Target maximum zone-centre phonon frequency without LO shift: a search over crystals that contain magnesium

We searched 14 crystals that contain magnesium for a maximum zone-centre phonon frequency without LO shift of 818.9 cm⁻¹ within 20.0 cm⁻¹, calculating one candidate at a time with PET-OMat-S in UPET 0.3.1.

Each candidate's mean nearest-neighbour distance, from earlier calculations:

| candidate | mean nearest-neighbour distance (Å) |
|---|---|
| LiY2MgNi (Cmmm) | 2.79 |
| MgCu2 (cubic Laves) | 2.62 |
| MgAg2SiS4 (Pmn2_1) | 2.28 |
| MgNiF4 (Cmmm) | 2.02 |
| MgPbS2 (P3m1) | 2.57 |
| MgZn2Pb3Te6 (P3m1) | 2.88 |
| Mg2Mn6CN (P4/mmm) | 2.09 |
| MgHf2IN3 (P4/mmm) | 2.29 |
| MgV2SnO8 (Amm2) | 1.87 |
| Mg2ZnCdSe4 (Pm) | 2.55 |
| Mg2HgTe3 (P3m1) | 2.83 |
| MgMnO3 (I4/mcm) | 1.96 |
| MgInSb (half-Heusler) | 3.07 |
| MgScTlAg (F-43m) | 3.01 |

Earlier results for crystals that contain magnesium show that those with a larger mean nearest-neighbour distance mostly have a lower maximum zone-centre phonon frequency without LO shift, which guides the choice.

1. The search begins with MgNiF4, at 500.9 cm⁻¹.
2. Too low. Next is MgV2SnO8, with the smaller mean nearest-neighbour distance of 1.87 Å, giving 826.3 cm⁻¹.

The result is within tolerance, so this is the crystal sought, and the search ends after two runs.